Search among crystals of two elements for a given transverse speed of sound

Using PET-MAD-S 1.6 in UPET, candidates from 15 crystals of two elements are calculated in turn to find a transverse speed of sound of 5.237 km/s, within 0.100 km/s.

From earlier calculations, volume per atom for each candidate is as follows.

```
candidate	volume per atom (Å³)
HfS (WC type)	17.1
NbN (rock salt)	10.8
OsO3 (ReO3 type)	13.0
ZrRu (CsCl type)	17.5
NbMo3 (P4/mmm)	16.2
NaIn3 (Cu3Au type)	25.1
PbTe (rock salt)	35.1
Na5Li (P-3m1)	35.3
Nb8Au (I4/mmm)	18.1
SeO3 (R-3c)	9.4
Nb3Te4 (P6_3/m)	26.5
SiGe5 (P-3m1)	22.4
AgSi4 (Fmmm)	17.9
Al3In (Cu3Au type)	18.3
NbP (NiAs type)	15.9
```

Guide for the choice: in earlier results for crystals of two elements, volume per atom and transverse speed of sound mostly move in opposite directions, a larger volume per atom with a lower transverse speed of sound.

First candidate: NbN, with a transverse speed of sound of 3.008 km/s. That is below the target, so the next candidate should have a smaller volume per atom: SeO3, whose volume per atom is 9.4 Å³. It gives 5.203 km/s. Found after two runs: this crystal is within the tolerance of the target value.